## Finding the share of Pb replaced by Ge that gives Mg2Pb (antifluorite) its wanted lattice parameter a

For Mg2Pb (antifluorite), we search for the share of Pb replaced by Ge that brings the lattice parameter a to 6.583 Å, within 0.020 Å. Each run uses PBEsol in VASP 6.6.1. Only the settings 0, 25, 50, 75 and 100 % are available for a run, and the search stays within them.

We start at 25 % and obtain 6.710 Å. Too high, and with only one run we cannot yet choose a direction. At 75 %, the second run yields 6.478 Å. The last two runs, joined by a straight line, point to about 52 %. At 50 %, the nearest available setting, we find 6.594 Å. The search ends here, since the result matches 6.583 Å within the tolerance.